The question is at which strain along [100] under uniaxial stress the density of TaW (P2/m) reaches 17.896 g/cm³, within 0.005 g/cm³. Calculations with PET-MAD-S 1.6 in UPET 0.3.1 answer it. Only the settings -0.5, 0, +0.5 and +1 % are available for runs.

The search starts at 0 %. The value there is 17.927 g/cm³.

The value so far is too high. It is known that stretching a crystal usually lowers its density. The next setting is chosen on the side this points to. That setting is +0.5 %. It gives 17.894 g/cm³.

The tolerance is met. The search is complete after two runs.